Among 11 crystals of space group P3m1, one is sought whose shear modulus equals 44.6 GPa within 4.0 GPa. Each candidate is calculated in turn with PET-OMAD-S in UPET 0.3.1.

Values of the mean nearest-neighbour distance for the candidates are known from earlier calculations and are collected below.

| candidate | mean nearest-neighbour distance (Å) |
|---|---|
| Cd8Te3SeS4 | 2.58 |
| Mg2ZnCd3Se5S | 2.54 |
| Ga3In3As2N4 | 2.17 |
| ZrTa3Al2C2 | 2.35 |
| AlGaInAs3 | 2.49 |
| NbSiGeC | 2.09 |
| Cd2HgTeS2 | 2.57 |
| B3Sb2As | 2.17 |
| GaIn2SbP2 | 2.54 |
| NbW2CN2 | 2.16 |
| AlWN2 | 1.89 |

For crystals of space group P3m1, earlier results show a general trend: where the mean nearest-neighbour distance is larger, the shear modulus is mostly lower. This trend guides the choice.

The first calculation is made for NbSiGeC and yields 50.0 GPa.

Since the result is above the target, a crystal with a larger mean nearest-neighbour distance is chosen next. This is Ga3In3As2N4, whose mean nearest-neighbour distance is 2.17 Å, and its result is 42.0 GPa.

This crystal meets the target of 44.6 GPa within the tolerance, and the search ends after two runs.